Finding the pressure at which In3BrO4 (P4/mmm) reaches a set mean nearest-neighbour distance

Calculations with SevenNet-l3i5 in SevenNet determine at which pressure the mean nearest-neighbour distance of In3BrO4 (P4/mmm) reaches 2.3149 Å, to within 0.0040 Å. Only the settings 0, 4, 8 and 16 GPa can be computed.

At 16 GPa, the first run yields 2.2327 Å. The value so far is too low. Since pressure usually brings the atoms closer together, the next run uses 8 GPa, which gives 2.2632 Å. The last step went the right way but not far enough. The next run, further on at 4 GPa, gives 2.2856 Å. By a linear estimate the target lies at about −1.2 GPa. The run at 0 GPa, the nearest setting, gives 2.3161 Å. The value falls within the tolerance, and no further runs are needed.

All runs described above are listed below in the order they were made.

| pressure (GPa) | mean nearest-neighbour distance (Å) |
|---|---|
| 16 | 2.2327 |
| 8 | 2.2632 |
| 4 | 2.2856 |
| 0 | 2.3161 |